# Finding the strain along [100] under uniaxial stress that sets the uniaxial stress of Ba2SrTi3O9 (Cmmm)

The aim is to find the strain along [100] under uniaxial stress at which Ba2SrTi3O9 (Cmmm) has a uniaxial stress of -1.980 GPa within 0.400 GPa, using rigid-ion Morse calculations in LAMMPS. Runs are available only at -1.6, -0.8, +0.8 and +1.6 %.

At -1.6 %, the starting point, the result is -4.016 GPa. The current value is too low, and more stretching needs more tensile stress. This points to +0.8 % as the next setting. It gives 1.874 GPa. A straight line through the last two runs reaches the target at about -0.77 %. The nearest available setting, -0.8 %, gives -1.980 GPa. This is within the tolerance, and the search ends.